# Searching among films with (11-20) faces for a chosen ionisation energy

The task is to find, among 9 films with (11-20) faces, a crystal with an ionisation energy of 4.787 eV, within 0.050 eV. We calculate the ionisation energy for one candidate after another, with PBEsol in VASP.

For reference, we list the band gap of each candidate. These values come from earlier calculations.

| candidate | crystal structure | film | band gap (eV) |
|---|---|---|---|
| Cd2PCl(11-20) | P3m1 | 8.6 Å | 0.9 |
| GaIn4As4P(11-20) | R3m | 6.3 Å | 0.4 |
| ScAlO3(11-20) | R3m | 6.4 Å | 3.7 |
| Si2Ge(11-20) | P3m1 | 5.8 Å, H-capped | 1.4 |
| BaNiO3(11-20) | P6_3mc | 11.2 Å | 0.6 |
| Sn2SeS(11-20) | R-3m | 8.3 Å | 0.7 |
| ScInO3(11-20) | P6_3/mmc | 6.9 Å | 2.0 |
| Hf2NiPtGe2(11-20) | R3m | 4.2 Å | 0.2 |
| MgZnTe2(11-20) | R3m | 4.4 Å | 2.6 |

The choice is guided by what earlier results show for films with (11-20) faces. Within this group, a larger band gap mostly comes with a higher ionisation energy.

For MgZnTe2(11-20), the first crystal we calculate, the ionisation energy is 5.683 eV. The result is above the target. We therefore choose a candidate with a smaller band gap, namely BaNiO3(11-20) at 0.6 eV, and obtain 4.755 eV. With this, the target of 4.787 eV is met, and the search among the crystals ends.